### Finding a crystal with a given density among crystals of two elements

Of 10 crystals of two elements, one was sought with a density of 4.45 g/cm³, within 0.10 g/cm³. The density was calculated candidate by candidate, using PBE in VASP. Candidates, with their mean atomic mass already known:

```
candidate	structure	mean atomic mass (u)
Ge3P4	I-43d	48.8
SnTe	Pmmm	123.2
Ge3Se	Cu3Au type	74.2
CoSi	P1	43.5
Zn6Tl	Pm-3m	85.2
BiAs	wurtzite	142.0
Sr3Hf	Fm-3m	110.3
NaB4	P3m1	13.2
Si2Sn5	P-62m	92.8
WGe	WC type	128.2
```

The next candidate was chosen using earlier results for crystals of two elements, in which a higher mean atomic mass mostly came with a higher density.

The first crystal calculated was BiAs, with a result of 6.61 g/cm³. Too high, so a crystal with a lower mean atomic mass was taken next: Sr3Hf (mean atomic mass 110.3 u). It gave 4.54 g/cm³. The value fell within the tolerance, so the search ended with this crystal.